At which share of Sr replaced by Ba does the mean nearest-neighbour distance of Sr5Al9 (R-3m) reach 2.978 Å, within 0.003 Å? Calculations with PBE in GPAW answer this. Runs are possible only at 0, 20, 60, 80 and 100 %.

A first calculation at 80 % yields 3.032 Å.
This is too high. One run does not show which way to go, so a second run follows at 60 %. It gives 3.031 Å.
The value moved the right way but is still short of the target. Going on to 20 % gives 2.995 Å.
By a straight line through the last two results, the target lies at about 1 %. The nearest setting available is 0 %. There the result is 2.980 Å.
This is within the tolerance. The search ends.